**Finding the pressure at which Mg6Sb3As (R-3m) reaches a given mean nearest-neighbour distance**

Using VASP 6.6.1 and r2SCAN, we sought the pressure at which the mean nearest-neighbour distance of Mg6Sb3As (R-3m) comes to 2.6729 Å, with a tolerance of 0.0030 Å. The calculations are limited to 0, 1, 2, 3 and 4 GPa.

At 4 GPa, the starting value is 2.6644 Å.

With the value too low and given that pressure usually brings the atoms closer together, the search continues at 3 GPa: 2.6801 Å. The target of 2.6729 Å falls between the results for 3 GPa and 4 GPa, two adjacent settings, and neither result is within tolerance. So no setting fits. The closest is 3 GPa (2.6801 Å), and a straight line between the two meets the target at roughly 3.5 GPa.